## Search over biaxial strain in the (010) plane for a target volume per atom of Co13Rh3 (Cmm2)

At which biaxial strain in the (010) plane does the volume per atom of Co13Rh3 (Cmm2) come to 11.34 Å³, within 0.03 Å³? Runs with PBEsol in VASP 6.6.1 were made to find out. The set of settings was fixed in advance at -2, -1, 0, +1 and +2 %, so runs could be made at these values only.

A first run at −2 % gave 10.75 Å³.

So far the value had been too low. It is known that stretching a crystal usually gives it more volume. On that basis 0 % was chosen next, and it gave 11.05 Å³.

The last two runs, joined by a straight line, met the target near +1.9 %. The next run used +2 %, as near as was available, and gave 11.34 Å³.

That met the target of 11.34 Å³ within the tolerance, so the search stopped.